Which of the crystals of two elements has the wanted mean nearest-neighbour distance

Among 10 crystals of two elements, one with a mean nearest-neighbour distance of 1.7262 Å is sought, within 0.0500 Å. The mean nearest-neighbour distance comes from revPBE runs in SIESTA, one candidate after the other. The table lists the known mean atomic mass for each candidate.

```
candidate   structure  mean atomic mass (u)
CdAu          WC type                 154.7
LaPb3      Cu3Au type                 190.1
TcW3            Pm-3n                 162.1
ZnAg        CsCl type                  86.6
Si3N4          P6_3/m                  20.0
CuW3       Cu3Au type                 153.8
AlRh        CsCl type                  64.9
AlCu             R-3m                  45.3
CrB          I4_1/amd                  31.4
YMg         CsCl type                  56.6
```

For crystals of two elements, earlier results link a higher mean atomic mass to a larger mean nearest-neighbour distance in most cases, which helps pick the next candidate.

AlCu comes first. Its mean nearest-neighbour distance is 2.6345 Å.

Too high. Next comes Si3N4, with a lower mean atomic mass of 20.0 u. Result: 1.7546 Å.

That matches 1.7262 Å within the tolerance. The search stops after two runs.